This search covers 11 crystals of two elements. The target is an elastic constant C44 of 15.7 GPa, with a tolerance of 1.0 GPa, and I calculate the candidates singly with PET-OMAD-S in UPET. Here are the known values of the volume per atom for the candidates, taken from earlier calculations.

\begin{tabular}{lrr}
\hline
candidate & structure & volume per atom (Å³) \\
\hline
PtS & P4\_2/mmc & 18.29 \\
Na2Se & Pn-3m & 40.43 \\
WMo & CsCl type & 15.50 \\
WS3 & ReO3 type & 24.98 \\
NaPb3 & Cu3Au type & 28.59 \\
GeTe & rock salt & 25.66 \\
CdTe & NiAs type & 27.40 \\
MgTe & R3m & 33.34 \\
NiTe & NiAs type & 17.91 \\
RhSn2 & fluorite & 20.99 \\
LuAg2 & I4/mmm & 19.72 \\
\hline
\end{tabular}

Among crystals of two elements, earlier results show that a larger volume per atom mostly goes with a lower elastic constant C44. I let this guide which candidate to try.

I started with CdTe. Its elastic constant C44 comes out as 3.2 GPa.

The value is below the target. I therefore chose WS3, with its smaller volume per atom of 24.98 Å³, and got 19.1 GPa.

Drawing a straight line through the two latest results suggests a volume per atom of roughly 25.50 Å³. The closest remaining crystal is GeTe, at 25.66 Å³, which yields 16.1 GPa.

With this result, I have found the crystal I was looking for, after three runs.